# Adjusting the thickness of a film with (010) faces to reach a target ionisation energy in Zn2Cd2TeSe3 (Cm)

Here we search for the thickness of a film with (010) faces that gives Zn2Cd2TeSe3 (Cm) an ionisation energy of 5.590 eV, to within 0.020 eV. The calculations are done with PBE+D3, using CP2K. The atomic positions and cell shapes come from an earlier relaxation with PBEsol. Before we look for an answer, keep in mind that calculations can only be run at a fixed set of settings, namely 4.2, 6.3, 8.4 and 10.5 Å.

We begin at 10.5 Å. This first run gives 5.453 eV.

With 6.3 Å, the next run gives 5.590 eV. We chose this setting because the first run, made at one end of the range, gave a value that was too low, which leaves only the settings on one side.

We have reached 5.590 eV within the tolerance, and the search ends here.